**Which of the crystals of three elements has the wanted estimated Vickers hardness**

Which of 13 crystals of three elements has an estimated Vickers hardness of 2.8 GPa, within 0.2 GPa? The estimated Vickers hardness is calculated with MACE-MPA-0 in MACE, one candidate at a time. For each candidate, the volume per atom is already known from previous calculations:

```
candidate  structure  volume per atom (Å³)
In3AsP2        I-4m2                27.611
SiGeSn2        P-4m2                27.835
Ga2AsP           R3m                22.205
AlGa6Sb7        Imm2                29.825
Si6GeSn          R3m                22.435
Al3P2N            Pm                16.649
Al3As2P        I-4m2                22.436
AlIn2Sb3       I-4m2                33.845
GaIn5N6         Pmm2                15.354
Ga5As2P3         R3m                21.948
Si3GeSn          R3m                23.764
In6Sb5As          Cm                35.016
B6PN5             Cm                 6.941
```

To choose among the candidates, we use what earlier results for crystals of three elements show: a larger volume per atom mostly comes with a lower estimated Vickers hardness.

First calculated is Ga5As2P3, and the result is 6.1 GPa.

That is too high, so the next candidate has a larger volume per atom: In3AsP2, with 27.611 Å³. It gives 3.9 GPa.

The last two points, on a straight line, reach the target at a volume per atom near 30.443 Å³. The nearest candidate still untried is AlGa6Sb7 (29.825 Å³), which gives 3.8 GPa.

Since the result lies above the target, we turn to a crystal with a larger volume per atom. This is AlIn2Sb3, at 33.845 Å³, and it gives 2.9 GPa.

This is close enough to 2.8 GPa, so this crystal is the answer to the search.